**Locating a desired band gap among crystals of three elements**

To find which of 17 crystals of three elements has a band gap of 7.759 eV within 0.300 eV, I calculated the candidates one by one using GPAW at the PBE0@PBE level. The structures used here had previously been relaxed with PBEsol. The following table gives the known mean atomic mass for every candidate.

| candidate | structure | mean atomic mass (u) |
|---|---|---|
| MgAl2O4 | spinel | 20 |
| HfGe3O8 | Immm | 44 |
| WSnO5 | I4mm | 55 |
| SnSO | P2_13 | 56 |
| HfSiC2 | P6_3mc | 58 |
| YAlO3 | Pnma | 33 |
| GaAlAs2 | Cm | 62 |
| LuTaO4 | C2/c | 70 |
| ZnCdSe2 | R3m | 84 |
| HfSiC2 | Cm | 58 |
| CsKCl2 | R-3m | 61 |
| In2Ge2O7 | C2/m | 44 |
| Ga2SbP | P-4m2 | 73 |
| AlInO3 | R32 | 38 |
| AlGa4Sb5 | I-4 | 91 |
| HfWO5 | I4mm | 63 |
| TaNbO5 | Pmm2 | 51 |

Among crystals of three elements, a higher mean atomic mass has mostly gone with a smaller band gap in earlier results. This guided the choice of candidates.

A first calculation for Ga2SbP gave 1.364 eV. To bring the value up, I chose MgAl2O4, whose mean atomic mass is lower at 20 u. Its result was 7.794 eV. Its value matches the target of 7.759 eV within the tolerance, so this is the crystal I was looking for.